This page tracks a search for the share of Al replaced by Ti that brings the heat capacity at 300 K of AlN (rock salt) to 18.0 J/(K·mol of atoms) within 0.1 J/(K·mol of atoms), with each run done in VASP at the PBEsol level. Only the settings 0, 25, 50, 75 and 100 % are available for runs, so the search is limited to these.

Starting from 75 %, the result is 18.5 J/(K·mol of atoms). Because the result is too high and the trend is not yet known, a second calculation follows at 25 %, with 17.3 J/(K·mol of atoms).

From a straight line through the previous two points, the target should lie at roughly 54 %. Running at the nearest setting, 50 %, gives 18.0 J/(K·mol of atoms). This meets the tolerance, and the search is finished.